## Tuning the pressure of CuO2 (fluorite) by volume per atom

We want the volume per atom at which CuO2 (fluorite) has a pressure of −4.9 GPa, to within 0.2 GPa. To find it we run PBE in VASP at several settings. Calculations can be done at 8.847, 9.496, 9.602, 9.733, 9.734 and 11.486 Å³, and at no other setting.

Our first setting is 9.602 Å³. It gives −2.9 GPa.

The value so far is too high. Since a smaller volume means a higher pressure, the next setting to try is 9.733 Å³, which gives −4.8 GPa.

That is within the tolerance, so the search ends here.